Which of 10 crystals that contain lead has a formation energy of −0.422 eV/atom, within 0.090 eV/atom? We calculate the formation energy for one candidate at a time with r2SCAN in VASP 6.6.1. Earlier calculations provide the following values of the mean nearest-neighbour distance for the candidates.

```
candidate,mean nearest-neighbour distance (Å)
Ba3PbO4 (Amm2),2.518
Ti3SnPb2O9 (P-3m1),2.125
SrGe2PbO6 (R-3m),2.069
MgSn2Pb2Te5 (P4mm),3.112
NbRhPb (half-Heusler),2.708
YPb3 (Cu3Au type),3.437
SnPbSe2 (R-3m),3.035
CdPbSeS (P6_3mc),2.669
SrSn2PbSe6 (Imm2),2.779
K4PbTe3 (I4/mcm),3.285
```

Among crystals that contain lead, a larger mean nearest-neighbour distance mostly goes with a higher formation energy, according to earlier results. The search uses this to choose among the candidates. First, we calculate SrSn2PbSe6 and obtain −0.695 eV/atom. Since the value is too low, the next choice is SnPbSe2, with a larger mean nearest-neighbour distance of 3.035 Å. The calculation returns −0.541 eV/atom. We next calculate K4PbTe3, whose mean nearest-neighbour distance of 3.285 Å lies nearest to the estimate of about 3.233 Å from a straight line through the last two results. It gives −0.957 eV/atom. With K4PbTe3, the result moves the wrong way despite the rule of thumb. Other factors besides the mean nearest-neighbour distance matter, and the search goes on. Since the value is too low, the next choice is YPb3, with a larger mean nearest-neighbour distance of 3.437 Å. The calculation returns −0.388 eV/atom. This crystal is the one the search looks for, so the search ends here.